Searching crystals that contain carbon for a wanted elastic constant C44

To find an elastic constant C44 of 193.7 GPa within 6.0 GPa among 10 crystals that contain carbon, we calculated the candidates one at a time with PET-MAD-S 1.6 in UPET. The table below lists the volume per atom of each candidate, as found in earlier calculations.

```
candidate,structure,volume per atom (Å³)
Ti2WSiC2,P6_3mc,11.919
W2Ge3C5,I-4m2,12.334
Si4Ge2SnC3,R3m,15.385
SnC,P6_3mc,16.081
Si7PbC8,P3m1,11.287
TaWMoC2,R3m,12.015
Hf3MoC4,R-3m,11.815
Ti5C2N3,R-3m,9.819
HfWMoC2,R3m,12.467
TaNb6C7,R-3m,11.335
```

Since earlier results for crystals that contain carbon show a larger volume per atom mostly going with a lower elastic constant C44, the search follows that pattern when choosing candidates.

We start with SnC, which gives 72.7 GPa. That is too low, so next comes a crystal with a smaller volume per atom: TaWMoC2, at 12.015 Å³. It gives 152.0 GPa. A linear estimate from the last two results points to a volume per atom of about 9.877 Å³. The closest remaining candidate is Ti5C2N3, at 9.819 Å³, and it gives 192.0 GPa. So this is the crystal we were looking for.